### Search among crystals that contain cobalt for a set density

The search covers 13 crystals that contain cobalt, and ends when a candidate with a density of 8.57 g/cm³, within 0.10 g/cm³, is found. Each PBEsol calculation is done in the unnamed plane-wave code.

The mean atomic mass of each candidate is already known and is listed below.

```json
[
  {"candidate": "CoRu2Sn", "structure": "P4_2/mmc", "mean atomic mass (u)": 95},
  {"candidate": "TaAlCoCu", "structure": "P4mm", "mean atomic mass (u)": 83},
  {"candidate": "NbCo3", "structure": "Cu3Au type", "mean atomic mass (u)": 67},
  {"candidate": "CoCuAgMo", "structure": "F-43m", "mean atomic mass (u)": 82},
  {"candidate": "Nb3V3CoRh", "structure": "R3", "mean atomic mass (u)": 74},
  {"candidate": "FeCo3Si2", "structure": "C2/m", "mean atomic mass (u)": 48},
  {"candidate": "CoHg3O4", "structure": "Pm", "mean atomic mass (u)": 91},
  {"candidate": "MnFe3Co4B4", "structure": "Amm2", "mean atomic mass (u)": 42},
  {"candidate": "Mn2CoRuGe2", "structure": "P-6m2", "mean atomic mass (u)": 69},
  {"candidate": "Fe2Co3Ni3", "structure": "Pmmm", "mean atomic mass (u)": 58},
  {"candidate": "FeCoNi", "structure": "I4mm", "mean atomic mass (u)": 58},
  {"candidate": "Fe2CoPb", "structure": "F-43m", "mean atomic mass (u)": 94},
  {"candidate": "Fe2Co", "structure": "Fmmm", "mean atomic mass (u)": 57}
]
```

In earlier results for crystals that contain cobalt, those with a higher mean atomic mass have mostly had a higher density. This trend, which holds for crystals that contain cobalt, is used to guide the choice.

The first candidate is CoHg3O4, with a density of 9.67 g/cm³.

The result exceeds the target, so a crystal with a lower mean atomic mass is needed. Nb3V3CoRh, with 74 u, gives 8.51 g/cm³.

With this result the crystal sought has been found, and the search ends.